The task is to find which of 12 crystals of three elements has a volume per atom of 24.6 Å³, give or take 0.6 Å³. Each candidate is calculated in turn with PBE, using VASP 6.6.1. The mean atomic mass of every candidate is already known and is listed in the table below.

```
candidate,structure,mean atomic mass (u)
LaY3P4,I4/mmm,66
ScInO3,P2/m,42
ScAl7N8,Pm,22
ZrTiO4,Cmmm,34
Hg4Te3Se,R-3m,158
Cd2TeSe,P3m1,108
HfVCo7,Cmme,71
TiNi2Cu,Heusler,57
MnHgPb,P-43m,154
HfSiO4,P2,45
BaAl9Ni2,P6/mmm,41
MgSn4O5,R3m,58
```

Among crystals of three elements, a higher mean atomic mass has mostly gone together with a larger volume per atom in earlier results, and the search makes use of this.

Starting with BaAl9Ni2, we find a volume per atom of 18.1 Å³. To bring the value up toward the target, we take HfVCo7, with a higher mean atomic mass of 71 u. Its result is 12.1 Å³. Contrary to what the mean atomic mass suggested, HfVCo7 takes the result further from the target. The rule of thumb has its limits, and we carry on. To bring the value up toward the target, we take Hg4Te3Se, with a higher mean atomic mass of 158 u. Its result is 27.8 Å³. A linear estimate from the two latest results suggests a mean atomic mass of roughly 140 u. Among those not yet tried, MnHgPb is nearest, with 154 u. Its result is 24.5 Å³. The target of 24.6 Å³ has now been reached closely enough, and this crystal ends the search after four runs.